# Finding the biaxial strain in the (001) plane that gives SrTiO3 (Imma) a wanted density

Question: what biaxial strain in the (001) plane gives SrTiO3 (Imma) a density of 5.139 g/cm³, within 0.008 g/cm³? Runs at several settings with MACE-MPA-0 in MACE answer it. Only the following settings can be run: -2.4, -1.6, -0.8 and 0 %.

We start at 0 % and obtain 4.975 g/cm³. Current value: too low. Because stretching a crystal usually lowers its density, the search moves toward -1.6 %. Result: 5.085 g/cm³.

A straight line through the last two runs reaches the target at about -2.39 %. The nearest available setting is -2.4 %, which gives 5.142 g/cm³. That is close enough to the target 5.139 g/cm³, and the search ends after three runs.